We seek the share of Ti replaced by V at which the lattice parameter c of TiO2 (Pbca) equals 5.31 Å to within 0.01 Å. The calculations use PBEsol as implemented in the unnamed code. Runs are limited to 0, 37.5, 50, 87.5 and 100 %, and no intermediate settings are available.

A first calculation is made at 37.5 % and gives 5.39 Å. Because this is above the target and one run cannot show the trend, a second run at 0 % is needed. It yields 5.44 Å. A linear estimate from the last two results places the target near 97 %. We therefore run at 100 %, the closest available setting, and obtain 5.31 Å. This agrees with the target of 5.31 Å within the tolerance, and the search ends after three runs.